### Finding the share of O replaced by Se that gives CaO (rock salt) the lattice parameter a we want

Our task is to find the share of O replaced by Se at which CaO (rock salt) has a lattice parameter a of 5.0996 Å, within 0.0500 Å. We shall do this by running LDA calculations in Quantum ESPRESSO 7.5. Runs are possible at 0, 25, 50, 75 and 100 %, and at no other settings in between or beyond these.

Our first calculation is at 0 %. The result is 4.7105 Å. Our first run sat at one end of the range of settings, and the value it gave was too low. The only way forward is towards the other end, so we try 25 % next and obtain 5.0814 Å. The result is close enough to the target value of 5.0996 Å, so no further runs are needed.